### Selection by band gap from crystals of space group I-42d

This entry searches 10 crystals of space group I-42d for a band gap of 0.925 eV within 0.100 eV, calculating one candidate at a time by HSE06@PBE in GPAW 26.7.0. Before these calculations I relaxed the crystal structures with a different method, PBE.

Known beforehand is the mean atomic mass of each candidate. It is listed here.

\begin{tabular}{lr}
\hline
candidate & mean atomic mass (u) \\
\hline
MgSnP2 & 51 \\
GeSn2N4 & 52 \\
CdSnP2 & 73 \\
La2PbS4 & 88 \\
MgZnO2 & 30 \\
LiGaS2 & 35 \\
Si2PbN4 & 46 \\
LiBO2 & 12 \\
MgSiSb2 & 74 \\
MgHfAs2 & 88 \\
\hline
\end{tabular}

For crystals of space group I-42d, earlier results show that a smaller band gap mostly comes with a higher mean atomic mass. This guides my choice among the candidates.

A first calculation, for LiGaS2, gives a band gap of 3.843 eV. The value exceeds the target. Next comes CdSnP2, with a higher mean atomic mass of 73 u, and it gives 0.870 eV. So this is the crystal the search was meant to find.